Screening crystals of three elements by their Young's modulus

Calculations with r2SCAN in the unnamed code are used to identify which of 12 crystals of three elements reaches a Young's modulus of 114.9 GPa, within 10.0 GPa, by taking the candidates one at a time. The volume per atom of every candidate is already known from earlier calculations, as the following table shows.

| candidate | structure | volume per atom (Å³) |
|---|---|---|
| NaNbO3 | cubic perovskite | 12.31 |
| InCuSe2 | P-4m2 | 24.59 |
| Mo2SiGe3 | Amm2 | 14.62 |
| GaInS3 | R32 | 20.21 |
| CaCuO2 | P4/mmm | 11.62 |
| Al2CuAg | P3m1 | 15.08 |
| Si4GeSn3 | P-43m | 25.69 |
| HfVSi2 | Pmmm | 15.07 |
| Mg2VO3 | C2/m | 9.48 |
| NbW4Mo | C2/m | 16.14 |
| Hg4SeS3 | Cm | 26.90 |
| TiSF2 | P4/mmm | 17.49 |

Among crystals of three elements, a larger volume per atom has mostly gone together with a lower Young's modulus in earlier results, and the search uses this to decide which candidate to try.

We start with Mo2SiGe3, for which the calculation gives 375.6 GPa.

That result is too high, so a crystal with a larger volume per atom comes next: Si4GeSn3, whose volume per atom is 25.69 Å³. It gives 112.0 GPa.

This is within the tolerance around the target of 114.9 GPa, so the crystal sought has been found.